**Finding the share of As replaced by P at which GaIn5Sb3As3 (Pm) reaches a target formation energy**

Which share of As replaced by P gives GaIn5Sb3As3 (Pm) a formation energy of -0.2482 eV/atom, within 0.0020 eV/atom? Runs with PET-MAD-S 1.6 in UPET are carried out until this is settled. Each run must use one of the following settings: 0, 33.3, 66.7 and 100 %.

We begin at 33.3 % and obtain -0.2695 eV/atom. This is too low. Since a single run does not show in which direction to proceed, a second run is made at 66.7 %. It gives -0.2523 eV/atom. Since the previous step did not go far enough, the search continues at 100 %, with the result -0.2469 eV/atom. The result falls within the tolerance, and the search stops after three runs.

The following table records each of the preceding runs, arranged in the order in which they were made.

| share replaced (%) | formation energy (eV/atom) |
|---|---|
| 33.3 | -0.2695 |
| 66.7 | -0.2523 |
| 100 | -0.2469 |